### Picking out one of the crystals that contain oxygen by its maximum instantaneous d-shell moment

Out of 10 crystals that contain oxygen, which one has a maximum instantaneous d-shell moment of 4.71 μB within 0.10 μB? Candidates are calculated one at a time with PBEsol+DMFT in w2dynamics 1.1.5 on the bands of Quantum ESPRESSO 7.5 to answer this. Before these calculations, all structures had been relaxed with r2SCAN+rVV10. The calculations assume a paramagnet at 600 K.

Earlier calculations already give the maximum lasting d-shell moment for every candidate, as listed here:

| candidate | structure | max. lasting moment of a d shell (μB) |
|---|---|---|
| CoMoTeO6 | P2_12_12 | 2.9 |
| NiO2 | I4_1/amd | 0.1 |
| Ga2Fe2O5 | P-3m1 | 3.9 |
| CoH2O2 | P-3m1 | 2.9 |
| NiO | rock salt | 1.9 |
| NiO2 | rutile | 0.0 |
| ScFeO3 | P4mm | 4.6 |
| NiO2 | fluorite | 0.6 |
| NiPtO4 | P-3m1 | 0.2 |
| BiFeO3 | P4mm | 4.7 |

Earlier results for crystals that contain oxygen show that those with a larger maximum lasting d-shell moment mostly have a larger maximum instantaneous d-shell moment, which helps guide the choice of the next candidate.

The search begins with CoMoTeO6, for which the maximum instantaneous d-shell moment is 2.90 μB.

That is too low, so the next candidate should have a maximum lasting d-shell moment that is larger: BiFeO3, with 4.7 μB. It gives 4.69 μB.

Since this meets the target value 4.71 μB, the search is finished.